## Setting the minimum direct gap of C (diamond) through the choice of isotropic strain

Which isotropic strain gives C (diamond) a minimum direct gap of 5.65 eV, within 0.04 eV? Runs with r2SCAN in the unnamed plane-wave code settle it. The available settings are -5.36, -1.7, 0 and +3.17 %, and no others.

At 0 %, the first result is 5.89 eV.

That is too high, and one run does not show which way to go, so a second run follows at +3.17 %: 5.63 eV.

The result is close enough to 5.65 eV, and the search ends here.